Matching a target minimum direct gap within a set of crystals of space group P2/m

Our question is which of 9 crystals of space group P2/m has a minimum direct gap of 0.66 eV, allowing a tolerance of 0.08 eV. We calculate the minimum direct gap with optB88-vdW in CP2K, one candidate after another.

We can draw on earlier calculations here, since they give the mean nearest-neighbour distance of every candidate. The table that follows summarizes them.

\begin{tabular}{lr}
\hline
candidate & mean nearest-neighbour distance (Å) \\
\hline
ZnHgPb6Se8 & 2.813 \\
Ge4Te2SeS & 2.875 \\
GeSn3O8 & 2.022 \\
Hf3GeO8 & 2.012 \\
Si3GeO8 & 1.803 \\
Nb2O5 & 1.935 \\
SnSeS & 2.684 \\
ZnHgPb6S8 & 2.690 \\
CaYScTe2Se2 & 2.821 \\
\hline
\end{tabular}

A helpful pattern comes from earlier results for crystals of space group P2/m: when the mean nearest-neighbour distance is larger, the minimum direct gap is mostly smaller. We use this to decide where to look.

We begin with Hf3GeO8, whose minimum direct gap comes out as 2.41 eV. This is too high, so we next try a crystal with a larger mean nearest-neighbour distance: ZnHgPb6S8, whose mean nearest-neighbour distance is 2.690 Å. It gives 0.94 eV. A linear estimate from the last two results gives a mean nearest-neighbour distance of about 2.819 Å. The closest remaining candidate is CaYScTe2Se2, at 2.821 Å. The result is 0.65 eV. That is close enough to 0.66 eV, which makes this crystal the one we wanted. We needed three runs to find it.